**Crystals of space group C222 that contain arsenic: screening for a given lattice parameter c**

This page records a search among 11 crystals of space group C222 that contain arsenic for a lattice parameter c of 5.91 Å (tolerance 0.02 Å). Calculations were done one by one with PBE in VASP. For each candidate the mean atomic mass is already known and given here.

```
candidate,mean atomic mass (u)
Al3In3As4P2,65.6
AlGa2In3As4P2,72.7
Ga3AsP2,57.7
In3AsP2,80.2
AlGaIn4As6,83.8
AlGa4InAs6,72.5
K2Ni3SiAs4,58.2
Ga2In4As4PN,78.6
AlGa5As6,68.8
Sr2Ni3CuAs4,71.5
Sr2NiCu3As4,72.4
```

In earlier results for crystals of space group C222 that contain arsenic, the lattice parameter c is mostly larger when the mean atomic mass is higher. This trend guides the choice.

The search starts at AlGaIn4As6, whose lattice parameter c is 6.03 Å.

That is too high, so next is a crystal with a lower mean atomic mass: In3AsP2, with 80.2 u. It gives 6.04 Å.

In3AsP2 broke the rule of thumb, moving away from the target, so mean atomic mass is only a rough guide. The search continued. Since the result is above the target, I picked AlGa2In3As4P2, with a lower mean atomic mass of 72.7 u. Its result is 5.91 Å.

AlGa2In3As4P2 meets the target with 5.91 Å, after three runs.